# Bi2Se3 (Pnma): adjusting the pressure to match a given band gap

In this exercise we ask at which pressure the band gap of Bi2Se3 (Pnma) reaches 1.11 eV, within 0.01 eV. We answer it with HSE06 calculations in VASP. A relaxation with LDA provided the crystal structures for these calculations. The available settings are limited to 0, 1.5, 3 and 6 GPa.

We start at 1.5 GPa. The result is 1.28 eV. The value is above the target, but a single run does not show the direction. A second run at 0 GPa gives 1.40 eV. A linear estimate from the last two runs puts the target at roughly 3.6 GPa. The nearest setting we can use is 3 GPa, which gives 1.21 eV. Using a linear estimate through the last two points gives about 4.6 GPa. The nearest setting is 6 GPa, and there the value is 1.11 eV. That is within the tolerance of the target, so no further runs are needed.